### Finding the share of O replaced by N that gives LaScSi2O7 (C2) the lattice parameter b I want

The aim is to locate the share of O replaced by N for which the lattice parameter b of LaScSi2O7 (C2) comes to 8.948 Å within 0.009 Å, using PBE in VASP. The choice is restricted to 0, 4.76, 7.14 and 14.29 %, since those are the only settings at which runs can be made.

Starting at 14.29 %, the calculation yields 9.070 Å.

The first run used the setting at the very end of the range, and its result was too high, so the search continued with the settings on the only side left, beginning with 7.14 %. It gave 8.970 Å.

A straight line through the last two runs reaches the target at about 5.6 %. The nearest available setting is 4.76 %, which gives 8.943 Å.

The result is within the tolerance, which ends the search after three runs.

All of the runs mentioned so far are collected below, in the order in which they were made.

| share replaced (%) | b (Å) |
|---|---|
| 14.29 | 9.070 |
| 7.14 | 8.970 |
| 4.76 | 8.943 |